In this exercise, the biaxial strain in the (001) plane is varied until the band gap of Sr2SnO4 (I4/mmm) lies within 0.008 eV of 2.806 eV. The band gap is calculated with PBEsol in VASP. For this exercise, the available settings are limited to -0.5, 0, +0.5 and +1 %.

We start at −0.5 % and obtain 2.860 eV. Since the starting setting was an extreme one and its result came out too high, the search can only move in one direction. Trying 0 % gives 2.802 eV. This result lies within the tolerance, and the search ends here. Exactly 2.806 eV corresponds, by interpolation between the runs, to about −0.034 %.